## Finding one of the crystals that contain silicon with the wanted band gap

The question for this part of the work was which of 15 crystals that contain silicon reaches a band gap of 4.908 eV, within 0.300 eV. We answered it with G0W0@PBE calculations in VASP, one candidate after another. All calculations start from structures that had previously been relaxed with r2SCAN. For each candidate we already had the mean atomic mass, as shown in the following table.

```json
[
  {"candidate": "SiSnC2", "structure": "P-4m2", "mean atomic mass (u)": 43},
  {"candidate": "Si3SnO8", "structure": "C2/m", "mean atomic mass (u)": 28},
  {"candidate": "RuSi", "structure": "zinc blende", "mean atomic mass (u)": 65},
  {"candidate": "HfSiGePbO8", "structure": "P-1", "mean atomic mass (u)": 51},
  {"candidate": "HfSi2GeO8", "structure": "Immm", "mean atomic mass (u)": 36},
  {"candidate": "Si3Ge5", "structure": "Cm", "mean atomic mass (u)": 56},
  {"candidate": "ZrSiO4", "structure": "P4/nbm", "mean atomic mass (u)": 31},
  {"candidate": "SiO2", "structure": "P6_222", "mean atomic mass (u)": 20},
  {"candidate": "YScSi2O7", "structure": "C2", "mean atomic mass (u)": 27},
  {"candidate": "Hf3SiO8", "structure": "Immm", "mean atomic mass (u)": 58},
  {"candidate": "Si4Ge5Sn", "structure": "I-4", "mean atomic mass (u)": 59},
  {"candidate": "SiGe", "structure": "I2_12_12_1", "mean atomic mass (u)": 50},
  {"candidate": "TiSi2GeO8", "structure": "P3m1", "mean atomic mass (u)": 25},
  {"candidate": "Si3P4", "structure": "P-43m", "mean atomic mass (u)": 30},
  {"candidate": "SiGe", "structure": "Imm2", "mean atomic mass (u)": 50}
]
```

For crystals that contain silicon, previous results indicate that the band gap tends to be smaller where the mean atomic mass is higher, and the choice of the next candidate followed this trend.

A first calculation, for HfSiGePbO8, yielded a band gap of 2.393 eV. As that fell short of the target, HfSi2GeO8 followed, a crystal with a lower mean atomic mass (36 u), and it gave 4.742 eV. The search therefore stopped with this crystal as the one being looked for.